# Adjusting the biaxial strain in the (100) plane to obtain a chosen mean nearest-neighbour distance for ZnAg2O2 (P2_1/c)

The question addressed by these PBE calculations in VASP is at which biaxial strain in the (100) plane the mean nearest-neighbour distance of ZnAg2O2 (P2_1/c) equals 2.067 Å, within a tolerance of 0.001 Å. Only the settings -2, -1, 0, +1 and +2 % were available for the runs.

The search begins at 0 %, with a result of 2.061 Å. At this point the result is too low. It is known that stretching a crystal usually moves its atoms apart. This points the search toward +2 %, where the value is 2.072 Å. According to a straight line through the previous two runs, the target lies at about +1.1 %. At +1 %, the setting closest to this, the calculation gives 2.066 Å. The value is close enough to the target, and the search ends after three runs.